We look for the biaxial strain in the (10-10) plane at which InBAsP (P3m1) has a mean nearest-neighbour distance of 2.1382 Å. A result within 0.0010 Å of this counts as a match. All runs use PBEsol in GPAW. To answer this, we work with a short list of settings: -1.6, -0.8, 0, +0.8 and +1.6 %. No other settings can be used for the runs.

Our first calculation is at 0 %, and the result is 2.1475 Å. The value so far is too high. We know that stretching a crystal usually moves its atoms apart, so the next setting should lie on the side this points to. We try −0.8 %, which gives 2.1384 Å. This is close enough to the target of 2.1382 Å, so the search ends after two runs.